Share of Ge replaced by C and the density of Si5Ge3 (P-43m)

For Si5Ge3 (P-43m), which share of Ge replaced by C gives a density of 3.029 g/cm³, within 0.030 g/cm³? Each run is an LDA calculation in CP2K. Runs can be made only at 0, 33.3, 66.7 and 100 %. Settings in between cannot be run.

At 0 %, the first run gives 3.660 g/cm³. The first run used a setting at one end of the range. Its result was too high. Only settings on one side remain. The next run uses 33.3 % and gives 3.598 g/cm³. Right direction, too short a step. So 66.7 % is next. Result: 3.428 g/cm³. The step was in the right direction. It was too small. At 100 % the value is 3.015 g/cm³. The result is close enough to the target 3.029 g/cm³. No further run is needed. For exactly 3.029 g/cm³, interpolation gives about 98.9 %.